## Finding the share of As replaced by Sb that gives GaIn3As4 (Pmm2) a target volume per atom

Question: at which share of As replaced by Sb does the volume per atom of GaIn3As4 (Pmm2) reach 30.2 Å³, within 0.3 Å³? Calculations with PET-OMat-S+D3(BJ) in UPET answer it. Runs are possible only at 0, 12.5, 50, 75 and 100 %.

At 0 %, the first run gives 27.1 Å³.

The opening run took the outermost setting and fell short of the target. This leaves a single direction open. Moving to 12.5 % gives 27.9 Å³.

From the last two runs, a straight line points to about 48 %. Running at the nearest setting, 50 %, gives 30.2 Å³.

That meets the target: at 50 %, the result is 30.2 Å³, after three runs.